My question here is which of 10 crystals that contain selenium reaches a minimum direct gap of 0.31 eV, with a tolerance of 0.03 eV. I answered it by calculating candidates one after another with PBE+D3 in CP2K. Before these calculations, I relaxed the structures with a different method, r2SCAN+D3(BJ).

The table below gives the mean atomic mass of every candidate, which was known before the search began.

```
candidate            mean atomic mass (u)
Sn3Se4S2 (P3m1)                        82
Ga4In2SeS5 (Cm)                        62
InSe (C2/m)                            97
Sn2SeS3 (Cm)                           69
Al4Se3S (P3m1)                         47
Al2Ga6Te3Se3S2 (Pm)                    72
Ga4TeSe3 (P2/m)                        80
Ga2In2TeSe3 (P3m1)                     92
In2SeS (Pm)                            85
SnSeS (Pm)                             77
```

To choose among the candidates, I rely on a trend seen in earlier results for crystals that contain selenium: where the mean atomic mass is higher, the minimum direct gap is mostly smaller.

I began with In2SeS, for which the minimum direct gap comes out as 0.59 eV. The result is above the target. Moving to a higher mean atomic mass, I took Ga2In2TeSe3, at 92 u, which gives 0.29 eV. The search is over: this is the crystal that meets the target of 0.31 eV.